Which of 12 crystals of space group P3m1 has a maximum zone-centre phonon frequency without LO shift of 151.81 cm⁻¹, within 20.00 cm⁻¹? Candidates are calculated one at a time, using PET-MAD-S 1.6 in UPET.

Each candidate has a mean nearest-neighbour distance from earlier calculations. These are listed below.

```
candidate   mean nearest-neighbour distance (Å)
YGaIn2N4                                  2.096
AlGa2PN2                                  1.998
AlGa2AsN2                                 2.004
GeSn2Te2Se                                2.912
AlGa2SbN2                                 2.056
Zn5Hg3SeS7                                2.384
HgCdTe2                                   2.841
Hf2NbC2N                                  2.253
Al2InP2N                                  2.249
Al2GaBAs4                                 2.313
TaNbP2                                    2.427
MgHg5Se3S3                                2.582
```

Among crystals of space group P3m1, a larger mean nearest-neighbour distance mostly goes with a lower maximum zone-centre phonon frequency without LO shift. Earlier results show this. The choice of candidate follows it.

The opening candidate, YGaIn2N4, yields 722.61 cm⁻¹. The result is too high. Next is GeSn2Te2Se, with a larger mean nearest-neighbour distance (2.912 Å). It gives 163.03 cm⁻¹. This is the crystal that was looked for. The search took two runs.